For Hf2Sn2Pb3C3 (R3m), what pressure gives a volume per atom of 19.951 Å³ within 0.060 Å³? Calculations with PET-OMAD-S, done in UPET 0.3.1, will tell us. Keep in mind that the search is limited to the settings 0, 2, 4 and 6 GPa, because runs can only be carried out at these.

A first run at 0 GPa returns 20.808 Å³. The result so far is too high. Since pressure lowers the volume per atom, the next setting should lie on the side that corrects this, so we ran 4 GPa, which gave 19.933 Å³. This meets the target within the tolerance, and the search stops here. All together, two runs were made. To reach 19.951 Å³ exactly, one would need about 3.92 GPa, as interpolation between the runs shows.